**Finding the right minimum direct gap among crystals that contain molybdenum**

Which of 15 crystals that contain molybdenum had a minimum direct gap of 1.0 eV, within 0.1 eV? The minimum direct gap was calculated for one candidate at a time with optB86b-vdW in VASP 6.6.1.

For each candidate, the mean atomic mass was known beforehand:

```json
[
  {"candidate": "MoS2", "structure": "P6_3/mmc", "mean atomic mass (u)": 53},
  {"candidate": "MoN2", "structure": "P6_3/mmc", "mean atomic mass (u)": 41},
  {"candidate": "WMoSe2S2", "structure": "P-6m2", "mean atomic mass (u)": 84},
  {"candidate": "Mo2TeSe3", "structure": "P-3m1", "mean atomic mass (u)": 93},
  {"candidate": "MoSe2", "structure": "P6_3/mmc", "mean atomic mass (u)": 85},
  {"candidate": "WMoSe4", "structure": "P-3m1", "mean atomic mass (u)": 99},
  {"candidate": "MoSeS", "structure": "P-3m1", "mean atomic mass (u)": 69},
  {"candidate": "MoTeS", "structure": "R3m", "mean atomic mass (u)": 85},
  {"candidate": "W3MoS8", "structure": "Imm2", "mean atomic mass (u)": 75},
  {"candidate": "MoSe2", "structure": "R3m", "mean atomic mass (u)": 85},
  {"candidate": "WMoTe2S2", "structure": "P3m1", "mean atomic mass (u)": 100},
  {"candidate": "WMoTe4", "structure": "P-3m1", "mean atomic mass (u)": 132},
  {"candidate": "Mo2Se3S", "structure": "P3m1", "mean atomic mass (u)": 77},
  {"candidate": "WMoS4", "structure": "P-3m1", "mean atomic mass (u)": 68},
  {"candidate": "MoTe2", "structure": "P6_3/mmc", "mean atomic mass (u)": 117}
]
```

Earlier results for crystals that contain molybdenum showed that those with a higher mean atomic mass mostly had a smaller minimum direct gap, and this guided the choice.

1. The first candidate was WMoS4, with a minimum direct gap of 1.5 eV.
2. The value was too high, pointing to a higher mean atomic mass. The next candidate, WMoTe2S2 with 100 u, gave 1.3 eV.
3. Too high, and the search moved to a higher mean atomic mass, choosing MoTe2 (117 u), which gave 1.0 eV.

The match was close enough to 1.0 eV, and the search among the crystals ended with this one.